## Finding the biaxial strain in the (010) plane at which Si2SnO6 (C2) reaches a chosen volume per atom

Using VASP 6.6.1 with PBE, several runs were made to find the biaxial strain in the (010) plane at which Si2SnO6 (C2) has a volume per atom of 14.620 Å³, allowing a difference of 0.060 Å³. Calculations can only be carried out at the following settings: -2.4, -1.2, 0, +1.2 and +2.4 %.

The first run, at 0 %, gives 14.884 Å³.

The current result is too high. From physics it is known that stretching a crystal usually gives it more volume. Following this, the next run used -1.2 % and gave 14.580 Å³.

Since this lies within the tolerance, no further runs are needed.

If the runs are interpolated, the setting for exactly 14.620 Å³ comes out as about -1.04 %.